The question here is which of 9 films with (110) faces has an electron affinity of 4.81 eV, within 0.06 eV. The electron affinity is calculated with LDA in PySCF, one candidate at a time. Before these calculations, all structures were relaxed with PBE.

For each candidate the band gap is already known from earlier calculations. These values are collected below.

```
candidate,crystal structure,film,band gap (eV)
SnSeS(110),Imma,10.8 Å,0.42
Ga5Sb2As3(110),–,"10 Å, Sb at the surface",0.27
GaAs(110),–,"10 Å, As at the surface",0.78
CdTe(110),zinc blende,9.4 Å,1.37
AlInSbAs(110),P222_1,13.1 Å,0.79
InAs(110),zinc blende,13.1 Å,0.40
AlSb(110),zinc blende,13.2 Å,0.70
CaSe(110),rock salt,6.3 Å,0.92
BP(110),zinc blende,11.3 Å,0.20
```

Earlier results for films with (110) faces show that those with a larger band gap mostly have a smaller electron affinity. This guides the choice of the next candidate. A first calculation for GaAs(110) yields an electron affinity of 4.23 eV. The result is too low. Following the rule of thumb, we pick SnSeS(110), which has a smaller band gap of 0.42 eV, and obtain 5.58 eV. Following a straight line through the previous two results leads to a band gap of about 0.63 eV, so the next candidate is AlSb(110), at 0.70 eV. It gives 4.31 eV. A search of this kind can end without a result, and this one did. The rule that steered the search, together with the values already obtained, places the wanted band gap between 0.42 eV and 0.70 eV. None of the remaining candidates lies in that interval, and the closest result, 4.31 eV, belonged to AlSb(110).